### Which of the crystals that contain arsenic meets a target minimum direct gap

One at a time, 9 crystals that contain arsenic are calculated with rSCAN in VASP until one reaches a minimum direct gap of 1.392 eV, within 0.060 eV. Before these calculations, all structures had been relaxed with PBEsol. The mean atomic mass is already known for every candidate:

```
candidate          mean atomic mass (u)
BaLiAs (P-6m2)                    73.06
Al3AsP2 (P3m1)                    36.30
Al6Sb5As (Pm)                     70.47
Al3SbAs2 (Imm2)                   58.76
AlIn2SbAs2 (Imm2)                 88.04
Al6AsP5 (Pm)                      32.64
TaAsO4 (Pmn2_1)                   53.31
ZnSiAs2 (I-42d)                   60.83
B2SbAs (R3m)                      54.58
```

For crystals that contain arsenic, earlier results show mean atomic mass and minimum direct gap mostly moving in opposite directions. A higher mean atomic mass therefore points to a smaller minimum direct gap. Candidate one is Al6AsP5, at 1.786 eV. Too high, so the search moves to a higher mean atomic mass and takes Al3AsP2 (36.30 u), which yields 2.870 eV. For Al3AsP2, the result moved away from the target. The mean atomic mass is only a rough guide, and another candidate comes next. Since the result lies above the target, Al6Sb5As comes next, with a higher mean atomic mass of 70.47 u. Its value is 1.050 eV. The last two results, joined by a straight line, place the target at a mean atomic mass of about 64.05 u. ZnSiAs2, at 60.83 u, is nearest and gives 1.397 eV. This crystal is the one sought, and the search ends.